The question was which of 14 films that contain zinc would reach a surface energy of 0.35 J/m², to within 0.03 J/m². To answer it, the surface energy was calculated for one candidate after another with PBE, using the unnamed code. From earlier calculations, the mean nearest-neighbour distance of every candidate was already known. These values are listed below.

```
candidate          crystal structure    film  mean nearest-neighbour distance (Å)
MgZnCd2S2O2(110)                Amm2   8.7 Å                                 2.09
ZnO(110)                 zinc blende   4.9 Å                                 1.91
ZnCd2Se2S(100)                 I-4m2   6.3 Å                                 2.50
MgZnSe2(11-20)                   R3m   8.3 Å                                 2.46
Li2MgZnAg4(10-10)               R-3m   5.3 Å                                 2.71
InGaZnO4(11-20)                  R3m   8.4 Å                                 1.97
Na2Zn(101)                    I4/mcm   4.5 Å                                 2.90
MgZn3O4(11-20)                  R-3m   6.1 Å                                 2.01
ZnS(110)                 zinc blende   7.7 Å                                 2.30
ZnSiBi2(11-20)                   R3m   4.5 Å                                 2.64
ZnSe(11-20)                 wurtzite   8.1 Å                                 2.42
ZnTe(110)                zinc blende  10.9 Å                                 2.63
ZnCu2PbS4(100)                   I-4  11.1 Å                                 2.29
ZnBe3TeSe2S(010)                  Cm  15.2 Å                                 2.22
```

Earlier results showed a trend for films that contain zinc: those with a larger mean nearest-neighbour distance mostly had a lower surface energy. This guided which candidate was tried.

The first calculation was for ZnSiBi2(11-20), and the result was 0.27 J/m². This was too low, so a crystal with a smaller mean nearest-neighbour distance was chosen next: ZnTe(110), whose mean nearest-neighbour distance was 2.63 Å. It gave 0.24 J/m². For ZnTe(110), the result went the wrong way, against the rule of thumb. The mean nearest-neighbour distance was therefore not the whole story, and the search continued. Since the result was below the target, I moved to a smaller mean nearest-neighbour distance and took ZnCd2Se2S(100) (2.50 Å). This gave 0.33 J/m². This was the crystal that was being looked for, so the search ended.